The target is a formation energy of -0.48 eV/atom, with a tolerance of 0.10 eV/atom, and the candidates are 11 crystals that contain titanium. Their formation energy is calculated one by one with PBE in the unnamed plane-wave code. For each candidate, the mean nearest-neighbour distance is already known from earlier calculations. These values are listed below.

```
candidate,structure,mean nearest-neighbour distance (Å)
ZrHfTi2Re8,P3m1,2.716
TiNbAl2Ni4,R-3m,2.551
TiTaAlC,P6_3mc,2.318
ZrTi2VSi4,Pmm2,2.575
TiCo6Si3Pb3,P3m1,2.476
Zr3TiO8,Pmm2,2.000
Ti2NiIrSi2,P2_1/m,2.433
NaSr2LaTi4O12,P-42m,2.090
TiPbN2,P-6m2,2.231
Ba2TiRuO6,Fm-3m,2.171
TiGeO4,Cmmm,1.928
```

Earlier results for crystals that contain titanium indicate that a larger mean nearest-neighbour distance mostly goes together with a higher formation energy. The choice of candidates was based on this.

The first candidate is TiTaAlC, and its formation energy comes out as -0.70 eV/atom. The value falls short of the target, and the search therefore moves to a larger mean nearest-neighbour distance. For Ti2NiIrSi2, with a mean nearest-neighbour distance of 2.433 Å, the result is -0.90 eV/atom. The result for Ti2NiIrSi2 moved away from the target, contrary to the rule of thumb, which shows that the mean nearest-neighbour distance is not the only factor. The search nevertheless continues. Since the result lies below the target, the next candidate should have a larger mean nearest-neighbour distance. This is TiNbAl2Ni4, with 2.551 Å, and its calculation gives -0.53 eV/atom. This value meets the target within the tolerance, so this crystal is the one being looked for.